# Screening crystals that contain nitrogen by band gap

Here the task is to find, among 10 crystals that contain nitrogen, a crystal with a band gap of 2.4 eV, within 0.1 eV. The band gap is calculated in VASP with TPSS, candidate by candidate. The crystal structures had been relaxed beforehand with PBE. Below, each candidate is listed with its mean atomic mass, which is already known.

| candidate | structure | mean atomic mass (u) |
|---|---|---|
| Al3GaB2N6 | P3m1 | 21.4 |
| TiCdSbN | P3m1 | 74.0 |
| TaMoN2 | P-6m2 | 76.2 |
| Sc4Al3N7 | C2/m | 25.6 |
| HfMoN2 | P4/nmm | 75.6 |
| ScAlGa2N4 | P4mm | 33.4 |
| LaFeNO | P4/nmm | 56.2 |
| WN | P6_3/mmc | 98.9 |
| SiGe5N8 | Pm | 35.9 |
| AlGaIn2N4 | P3m1 | 47.8 |

The choice of candidates rests on earlier results for crystals that contain nitrogen: in these, a higher mean atomic mass usually comes with a smaller band gap. AlGaIn2N4 is taken first, with a result of 0.5 eV. This is too low, so a crystal with a lower mean atomic mass comes next: Al3GaB2N6, with a mean atomic mass of 21.4 u. It gives 2.4 eV. This crystal is therefore the one sought, and the search ends.